Here the question is which of 11 crystals that contain sulfur gives a bulk modulus of 50.8 GPa. A deviation of 0.7 GPa is allowed. The bulk modulus is calculated candidate by candidate, using PET-OMat-S in UPET.

For each candidate, the volume per atom has already been calculated. The values are collected below.

```
candidate     structure  volume per atom (Å³)
ZnBiS              Pnma                27.703
Zn4Te2SeS          P3m1                25.710
Zn3Hg5SeS7         P3m1                24.770
Zn3CdSe2S2         Fmm2                23.265
ZnBeS2           P6_3mc                17.304
CdAg2SiSe2S2         C2                24.515
Pb5Se3S2           R-3m                28.807
Ge4TeSe2S5           Cm                22.150
LiCrSeS             R3m                17.233
Zn6TeSe4S          P3m1                23.995
Hg5TeSe2S2         C222                30.393
```

Earlier results for crystals that contain sulfur show a trend. Those with a larger volume per atom mostly have a lower bulk modulus. This guides the choice.

The search begins with ZnBeS2. The bulk modulus is 77.9 GPa.

The result is above the target. A crystal with a larger volume per atom is needed. Zn4Te2SeS has a volume per atom of 25.710 Å³, and it gives 50.7 GPa.

This meets the target. The crystal is Zn4Te2SeS, with 50.7 GPa.